**Selecting among crystals that contain chlorine by bulk modulus**

Among 8 crystals that contain chlorine, we seek one whose bulk modulus is 25.76 GPa within 0.90 GPa, calculating candidates one by one with PET-OMAD-S in UPET 0.3.1.

Values of the mean nearest-neighbour distance, known from earlier calculations, are given for each candidate in the table below.

```
candidate                mean nearest-neighbour distance (Å)
Na4Br3Cl (Pm-3m)                                        2.93
K2HCl (P4/mmm)                                          3.03
Zn4Cd2Hg2P4Br3Cl (Fmm2)                                 2.42
K4BrCl3 (Pm-3m)                                         3.16
Cd4P6ICl (C2)                                           2.41
Ba4I5Cl3 (Pm)                                           3.23
Cs2GaTlCl6 (P4/mmm)                                     2.79
Rb4ICl3 (Pm-3m)                                         3.40
```

Among crystals that contain chlorine, a larger mean nearest-neighbour distance mostly goes with a lower bulk modulus, according to earlier results. The search uses this trend to pick the next candidate.

Calculation starts with Cd4P6ICl, whose bulk modulus comes out at 46.69 GPa. The value is too high, which points to a larger mean nearest-neighbour distance. The next candidate, K4BrCl3 at 3.16 Å, gives 17.30 GPa. The last two results, taken along a straight line, suggest a mean nearest-neighbour distance of roughly 2.94 Å. Among the candidates left, Na4Br3Cl with 2.93 Å is the closest match and gives 21.79 GPa. Joining the last two points by a straight line gives about 2.73 Å as the mean nearest-neighbour distance for the target. Among those left, Cs2GaTlCl6 at 2.79 Å is nearest, with a result of 26.29 GPa. This crystal meets the target of 25.76 GPa, so the search ends after four runs.